Take 8 crystals that contain silicon. We're looking for an effective hole mass of 0.18 mₑ, to within 0.01 mₑ. We compute one candidate at a time, with LDA in CP2K 2026.2. We didn't relax the structures in this step. They'd been relaxed with HSE06 before. First, the band gap of each candidate. These come from earlier calculations.

| candidate | structure | band gap (eV) |
|---|---|---|
| MgSiAs2 | I-42d | 1.4 |
| SiGe4Sn3C8 | Fmm2 | 1.5 |
| Si3Ge4SnC8 | Fmm2 | 1.6 |
| CdSiP2 | I-42d | 1.3 |
| MgSiSb2 | I-42d | 0.9 |
| MgSiSbAs | P-4 | 1.1 |
| Cd2SiSnP4 | I-4 | 1.0 |
| MgSiSbAs | I2_12_12_1 | 0.7 |

Here is a useful trend. Among crystals that contain silicon, when the band gap is larger, the effective hole mass is mostly larger too. Earlier results show this. We follow it.

1. The first run is CdSiP2, and it gives 0.26 mₑ.
2. Too high. So next we want a smaller band gap. That's MgSiSbAs (P-4), at 1.1 eV. It gives 0.18 mₑ.

This crystal fits. The search ends here.